The aim of this numerical experiment is to find the strain along [100] under uniaxial stress at which the mean nearest-neighbour distance of Mn2Ni3Pt3 (P4mm) reaches 2.5194 Å, within 0.0010 Å, using PBEsol calculations in the unnamed plane-wave code. Only the settings 0, +1, +2 and +3 % are admissible in the runs, which means that the search proceeds over these values alone.

We begin at 0 %, where the calculation yields 2.5373 Å.

The extreme setting used in the first run produced a value that was too high, which leaves only one side of the range open. The run with +2 % follows and gives 2.5192 Å.

The result therefore agrees with the target of 2.5194 Å within the tolerance, and no further runs are needed.